I looked for the biaxial strain in the (110) plane at which SiO2 (Fd-3m) has a volume per atom of 17.37 Å³, within 0.04 Å³. The runs used PBE in GPAW 26.7.0. The calculations can only be done at -2, -1, 0, +1 and +2 %, so those are the values to pick from.

I started at 0 %. That gave 17.60 Å³.

So far the value is too high. Since stretching a crystal usually gives it more volume, the next setting should be -2 %. It gives 17.21 Å³.

A straight line through the two latest results hits the target near -1.2 %. The nearest setting is -1 %, and there the result was 17.40 Å³.

This lies within the tolerance of the target. The search took three runs.